Which of 13 crystals of four elements has a band gap of 1.03 eV, within 0.10 eV? The band gap is calculated with GLLB-SC in GPAW, one candidate at a time. Geometries: relaxed earlier with PBEsol. For every candidate the mean atomic mass is known beforehand. It is given below.

```
candidate      structure  mean atomic mass (u)
Mg2GeSnN4             Pc                  37.0
Sr2HfTiO6         P4/mmm                  49.8
Mg2Zn2SeS3          P3m1                  44.3
Sr6TeCN2          P4/mmm                  69.3
Ga3InAsP3             Cm                  61.5
Ga2CuAgSe4           I-4                  78.3
ZnCd5TeSe5            Cm                  95.8
AlGa2InS6             Cm                  47.4
ZnCu2SiS4         Pmn2_1                  43.6
Mg2Zn4Te3S3         P3m1                  65.8
Al2GaAsP2           Imm2                  43.4
Cd5TeSe2S2          Imm2                  91.2
Mg5Zn3Cd2Te10         Pm                  90.9
```

For crystals of four elements, a higher mean atomic mass has mostly been found together with a smaller band gap in earlier results. The next candidate was selected on this basis.

First run, Sr6TeCN2: band gap 1.25 eV. Above target, hence a candidate with a higher mean atomic mass: Ga2CuAgSe4 (mean atomic mass 78.3 u) gives 0.97 eV. With this result the search ends, since this crystal is the one being looked for.